The aim is to find which of 9 crystals that contain oxygen has a volume per atom of 12.4 Å³, within 0.6 Å³. The volume per atom is calculated for one candidate at a time with PBE in VASP 6.6.1.

The following table gives the known mean atomic mass of every candidate.

| candidate | mean atomic mass (u) |
|---|---|
| PbO2 (Pbcn) | 79.73 |
| Sr4SbO3 (Pm-3m) | 65.03 |
| HfOF2 (P4/mmm) | 58.12 |
| NiO (Cmcm) | 37.35 |
| ZrO2 (P2_1/c) | 41.07 |
| Mg2Zn3O (R-3m) | 43.46 |
| Be2SeO4 (I-4) | 23.00 |
| Bi3O (Pm-3n) | 160.73 |
| Tm3ZrO (Pm-3m) | 122.80 |

For crystals that contain oxygen, earlier results indicate that the volume per atom is mostly larger when the mean atomic mass is higher. This rule guided the next choice.

The search begins with Be2SeO4, which gives 10.3 Å³. Because the result is too low, NiO is calculated next, as its mean atomic mass of 37.35 u is higher. It gives 9.4 Å³. For NiO, the result moved away from the target despite the rule of thumb. This indicates that mean atomic mass alone is not decisive. Because the result is too low, HfOF2 is calculated next, as its mean atomic mass of 58.12 u is higher. It gives 12.3 Å³. The search ends here, as this crystal fits the target. In total, three runs were made.